## Finding a specified bulk modulus among crystals that contain platinum

Aim of this experiment: find, among 10 crystals that contain platinum, one with a bulk modulus of 96.0 GPa (tolerance 3.0 GPa). Method: PBE in the unnamed code, one candidate after the other. We begin from values obtained in earlier calculations. The volume per atom of each candidate is shown below.

```
candidate           volume per atom (Å³)
Cu6PdPt (Fm-3m)                    12.91
AuPtSn2 (P-3m1)                    22.22
AgPtSn2 (P-3m1)                    22.46
Al5Cu3Pt2 (P4/mmm)                 14.02
PtRhPb4 (I422)                     23.70
CuPtSn2 (P-3m1)                    20.18
Al6CuPt2 (I4/mmm)                  17.08
Pt3Ru5 (Pmm2)                      14.47
Al2Pt (I4/mmm)                     15.35
MnPtF6 (R-3)                       14.56
```

Earlier results for crystals that contain platinum show that those with a larger volume per atom mostly have a lower bulk modulus. This guides the choice of the next candidate.

The first candidate is Al5Cu3Pt2. Its bulk modulus comes out as 140.7 GPa. We are above the target and go to a larger volume per atom: the calculation for Al6CuPt2, with a volume per atom of 17.08 Å³, yields 115.8 GPa. Linear estimate from the last two points: a volume per atom of about 19.51 Å³. The closest remaining candidate is CuPtSn2, at 20.18 Å³, and it yields 94.8 GPa. This crystal is therefore the one we were looking for, and the search ends after three runs.